Which shear strain between [100] and [010] gives LuAlO3 (Imma) an effective hole mass of 1.014 mₑ, within 0.005 mₑ? Calculations with PBEsol in GPAW will tell us. The runs available to us cover 0, +1.5, +3 and +4.5 %, and nothing in between.

At 0 %, the first calculation comes out at 1.121 mₑ. Look at where we started: an end of the range, and the value was already too high. Only one direction is left, so we go to +3 %, which gives 1.050 mₑ. A linear estimate from the last two runs points to about +4.5 %. Taking the nearest available setting, +4.5 %, we get 1.013 mₑ. That is within the tolerance, so we stop.